## Films that contain aluminium screened by ionisation energy

Here the question is which of 12 films that contain aluminium reaches an ionisation energy of 4.4 eV, give or take 0.1 eV. The ionisation energy is computed for one candidate at a time, with PBE in Quantum ESPRESSO. The following table collects the band gap of the candidates, as obtained in earlier calculations.

\begin{tabular}{lrrr}
\hline
candidate & crystal structure & film & band gap (eV) \\
\hline
ScAl2InO6(010) & P2\_1/c & 5.1 Å & 2.2 \\
AlGa2As2N(010) & Imm2 & 7.7 Å & 0.2 \\
Al2Ga3As4P(11-20) & R3m & 6.0 Å & 0.4 \\
AlBN2(11-20) & R3m & 7.2 Å & 1.8 \\
Al2InN3(110) & Cmc2\_1 & 14.7 Å & 1.6 \\
Al2GaAsP2(11-20) & P3m1 & 5.9 Å & 0.5 \\
Sc4AlN5(110) & I4/mmm & 6.7 Å & 0.6 \\
AlInO3(010) & Cc & 12.3 Å & 2.1 \\
Al2SeS(100) & Pmn2\_1 & 3.7 Å & 2.2 \\
Al2GaP3(010) & Imm2 & 11.7 Å & 1.3 \\
AlPO4(100) & I-4 & 7.6 Å & 3.7 \\
AlGa4P5(100) & I-4m2 & 5.8 Å & 0.5 \\
\hline
\end{tabular}

We can use a trend from earlier results for films that contain aluminium: those with a larger band gap mostly show a higher ionisation energy. Starting with Al2GaAsP2(11-20), we obtain 5.5 eV. Since the result is above the target, the next candidate should have a smaller band gap. We choose AlGa2As2N(010) (0.2 eV), which gives 4.4 eV. This crystal therefore meets the target of 4.4 eV, and the search is complete.